**Search for a target density among crystals that contain boron**

The aim is a crystal among 9 crystals that contain boron whose density is 4.18 g/cm³, within 0.05 g/cm³. The density is obtained with PBE in CP2K for one candidate after another.

The table lists the known mean atomic mass of every candidate.

| candidate | structure | mean atomic mass (u) |
|---|---|---|
| AlB3P2N2 | R3m | 19 |
| AlBSbAs | R3m | 59 |
| AlGaBN3 | P3m1 | 25 |
| AlBAs2 | Cm | 47 |
| SrB6 | Pm-3m | 22 |
| RuB2 | Pmmn | 41 |
| Ba3Ge2B6O16 | P-1 | 33 |
| AlBAsN | Pmm2 | 32 |
| AlB2As3 | I-4m2 | 46 |

Among crystals that contain boron, a higher mean atomic mass has mostly gone with a higher density in earlier results. The search uses this to pick the next candidate.

1. AlBSbAs comes first and gives a density of 4.58 g/cm³.
2. Since the value is above the target, AlBAs2 is chosen for its lower mean atomic mass of 47 u. Its result is 4.17 g/cm³.

This crystal meets the target of 4.18 g/cm³, so the search stops here.